# How the pressure was adjusted to set the minimum direct gap of Mg3ZnO4 (Pm-3m)

In this example we wanted to know at which pressure the minimum direct gap of Mg3ZnO4 (Pm-3m) reached 3.96 eV, within 0.04 eV. We answered this with LDA calculations in the unnamed code. We restricted ourselves to 0, 5, 10, 15 and 20 GPa, because no calculations could be carried out at any other setting.

As a starting point we chose 0 GPa. The result was 3.72 eV. We had started at one end of the range, and the result there was already too low. Because no setting lay further out on that side, the search could only continue in the other direction. The next run used 5 GPa and returned 3.96 eV. That was close enough, and the search ended here.